A screen of crystals that contain yttrium for a chosen band gap

The task was to find a crystal with a band gap of 1.039 eV, within 0.100 eV, among 10 crystals that contain yttrium. Calculations used r2SCAN+D3(BJ) in the unnamed code, one crystal after another.

Earlier work had computed the formation energy for all candidates. The values follow.

```
candidate  structure  formation energy (eV/atom)
YSc2AlN4      I4/mmm                       -1.84
Y2Bi2SbCl       P3m1                       -0.70
Y3InO6            Pc                       -3.36
PaYO4       I4_1/amd                       -4.07
YScV2O8          I-4                       -3.21
YScGaN3         P3m1                       -1.43
YSc2InN4      I4/mmm                       -1.57
Y2Zr2O7        Fd-3m                       -3.83
YSc2GaN4      I4/mmm                       -1.59
YScAlN3         P3m1                       -1.77
```

For crystals that contain yttrium, earlier data linked formation energy and band gap. A higher formation energy mostly came with a smaller band gap. That guided which candidate we tried.

The search began with Y2Bi2SbCl, which gave 0.000 eV. That was too low. So a crystal with a lower formation energy came next: YSc2InN4, with -1.57 eV/atom. It gave 1.013 eV. This crystal met the target of 1.039 eV. The search ended.